# The minimum direct gap of CsLuTi2O6 (Amm2) as a function of pressure

I looked for the pressure at which CsLuTi2O6 (Amm2) has a minimum direct gap of 2.76 eV, allowing 0.01 eV either way, and used AM05 in SIESTA 5.4.2 for every run. Before these calculations, the crystal structures were relaxed with r2SCAN. The settings are limited to 0, 1.5, 3, 4.5 and 6 GPa, so any run has to use one of them.

I started at 0 GPa, which gave 2.97 eV. My first run used a setting at one end of the available range, and its value was already too high. That left only the settings on one side, so I ran 3 GPa next, which gave 2.87 eV. A linear estimate from the last two runs points to about 6.3 GPa. I used 6 GPa, the closest available setting, and it gave 2.77 eV. Since this lies within the tolerance, no further runs were needed. The search took three runs in total.